To find which of 9 crystals that contain thallium has a shear modulus of 88.9 GPa within 0.8 GPa, candidates are calculated one at a time with PET-MAD-S 1.6+D3(BJ) in UPET.

Earlier calculations provide the mean nearest-neighbour distance for all candidates, shown in the table.

| candidate | mean nearest-neighbour distance (Å) |
|---|---|
| AlGa3TlN5 (R3m) | 1.94 |
| GaTlGe2Te2 (R3m) | 2.60 |
| GaTlTeSe (P-6m2) | 2.63 |
| AlTlAsP (P3m1) | 2.49 |
| AlGa3TlSb5 (R3m) | 2.67 |
| Tl2Pt4Bi3I3 (Cm) | 2.75 |
| AlGa3TlAs5 (R3m) | 2.47 |
| Ga4Tl4Se7S (Pm) | 2.51 |
| AlGa2Tl3Se3S3 (Cm) | 2.51 |

The choice is guided by a trend seen in earlier results for crystals that contain thallium: those with a larger mean nearest-neighbour distance mostly show a lower shear modulus. Starting with AlGa3TlSb5, the shear modulus comes out at 24.2 GPa. The value falls short of the target. Next is AlGa3TlN5, which has a smaller mean nearest-neighbour distance (1.94 Å), and it gives 89.2 GPa. Since the value is within the tolerance, this crystal is the answer, and no further crystals need to be checked.